To identify a crystal with a maximum gap near the Fermi level of 1.525 eV (tolerance 0.060 eV) among 9 tin-doped crystals that contain sulfur, candidates were calculated sequentially with r2SCAN+D3(BJ) in the unnamed code. Values of distance to the site's neighbours for each candidate, from earlier calculations, are listed below.

| candidate | crystal structure | defect | mean distance to neighbours (Å) |
|---|---|---|---|
| Al8Se5S3 | P3m1 | Sn-doped, cell of 48 atoms | 2.63 |
| WS2 | P6_3/mmc | Sn-doped, cell of 24 atoms | 2.51 |
| InS | Pnnm | Sn-doped, cell of 32 atoms | 2.68 |
| GaS | P6_3/mmc | Sn-doped, cell of 32 atoms | 2.53 |
| BaLaAlS4 | P2_1/m | Sn-doped, cell of 28 atoms | 2.48 |
| GeS2 | P4_2/nmc | Sn-doped, cell of 24 atoms | 2.39 |
| BeAg2SiS4 | I-4 | Sn-doped, cell of 40 atoms | 2.40 |
| SiS2 | P2_1/c | Sn-doped, cell of 36 atoms | 2.40 |
| MoS2 | P6_3/mmc | Sn-doped, cell of 24 atoms | 2.97 |

The selection uses a trend from earlier results for tin-doped crystals that contain sulfur: where the distance to the site's neighbours is larger, the maximum gap near the Fermi level is mostly smaller. Sn-doped WS2 is calculated first and gives 0.645 eV. Below target. Next is Sn-doped GeS2, with a smaller distance to the site's neighbours (2.39 Å). Result: 1.495 eV. With this result the target of 1.525 eV is met. This is the crystal sought.